### Target mean nearest-neighbour distance for Cs2PbCl6 (Fm-3m): search over pressure

At which pressure does the mean nearest-neighbour distance of Cs2PbCl6 (Fm-3m) reach 2.765 Å, within 0.008 Å? We answer this with PET-OMat-S calculations in UPET. The setting can take the values 0, 1.5, 3 and 6 GPa, and runs at intermediate settings are not possible.

At 0 GPa, the first result is 2.855 Å. The value so far is too high. Since pressure usually brings the atoms closer together, the next run moves to 1.5 GPa. It gives 2.810 Å. The straight line through the last two results meets the target at roughly 3.0 GPa. Running at the nearest setting, 3 GPa, gives 2.782 Å. Right direction, not far enough: we move on to 6 GPa and obtain 2.742 Å. Between the neighbouring settings 3 GPa and 6 GPa, the result passes 2.765 Å, but neither setting lands within the tolerance. The best available is 3 GPa, which gives 2.782 Å. Interpolating linearly between the two results gives an estimate of about 4.3 GPa.

All runs so far are collected below in the order they were carried out.

```
pressure (GPa)  mean nearest-neighbour distance (Å)
0                                             2.855
1.5                                           2.810
3                                             2.782
6                                             2.742
```